One candidate at a time, HSE06 runs in the unnamed code look for a crystal among 17 crystals of three elements with a minimum direct gap of 4.59 eV, within 0.20 eV. All crystal structures had been relaxed with another method, PBEsol, before these runs. The table gives the known mean atomic mass for every candidate.

```
candidate  structure  mean atomic mass (u)
Si3SnO8         Immm                 27.58
GeSnTe2         R-3m                111.63
MgZn2O3         Imm2                 33.84
B4Sb3As         Amm2                 60.43
TaAlO4         P-4m2                 45.32
Mg5Zn3Se8        R3m                 59.34
KTlTe           Pnma                123.69
RbInTe2       I4/mcm                113.87
ZrHfO4          Pnc2                 55.62
MnAl2O4       spinel                 24.70
InCuO2      P6_3/mmc                 52.59
Ca3CdO4       P4/mmm                 37.08
GaCuTe2        I-42d                 97.12
WSnO5           I4mm                 54.65
LuYO3            R3c                 62.37
LiAlO2      P4_12_12                 16.48
ZrSiO4         P-4m2                 30.55
```

Earlier results for crystals of three elements show that a higher mean atomic mass mostly goes with a smaller minimum direct gap, which guides the choice.

1. First up is LiAlO2, at 6.49 eV.
2. To come down, the next choice is TaAlO4, whose mean atomic mass of 45.32 u is higher. It gives 4.63 eV.

This is the crystal that was wanted, and the search ends.